This entry determines the biaxial strain in the (001) plane at which NaCaAsO4 (Pnma) attains a minimum direct gap of 3.382 eV, within a tolerance of 0.007 eV. The calculations use LDA and were run in CP2K 2026.2. The crystal structures had previously been relaxed with PBE, and these calculations were made on the relaxed structures. Calculations can be performed only at the following settings: 0, +1.5, +3 and +4.5 %.

A first calculation at 0 % yields 3.460 eV.
The search began at a setting at the edge of the range, where the value proved too high. This leaves settings on a single side, of which +1.5 % comes next. Its result is 3.425 eV.
Drawing a straight line through the two most recent results, one expects the target at roughly +3.3 %. At +3 %, the nearest setting to this, the value is 3.380 eV.
It agrees with the target of 3.382 eV within the tolerance, which concludes the search.

The runs described above are listed below in the order in which they were carried out.

```
strain (%)  minimum direct gap (eV)
0                             3.460
1.5                           3.425
3                             3.380
```